# Picking a crystal by its effective electron mass among crystals that contain sulfur

We search 8 crystals that contain sulfur for an effective electron mass of 0.09 mₑ, within 0.02 mₑ, calculating one candidate after another with WC in FLEUR MaX-R8.1. Before these calculations, the structures had been relaxed with PBE+D3(BJ). Earlier calculations give the minimum direct gap of each candidate. The table below lists them.

| candidate | structure | minimum direct gap (eV) |
|---|---|---|
| ZrHf3S8 | P-3m1 | 0.8 |
| In4Se3S | P3m1 | 0.4 |
| HfPtSe2S2 | Pm | 0.7 |
| Sn3Se5S | R3 | 0.7 |
| PtSnS4 | P3m1 | 1.4 |
| Mo2SeS3 | P3m1 | 1.3 |
| GaInSeS | R3m | 0.5 |
| GaInS2 | P6_3mc | 0.9 |

Among crystals that contain sulfur, a larger minimum direct gap has mostly gone with a larger effective electron mass in earlier results. That guides which candidate we try. For GaInSeS, the first candidate, the effective electron mass is 0.12 mₑ. Since that is too high, we choose In4Se3S, with a smaller minimum direct gap of 0.4 eV, and obtain 0.08 mₑ. This is the crystal we were after, found after two runs.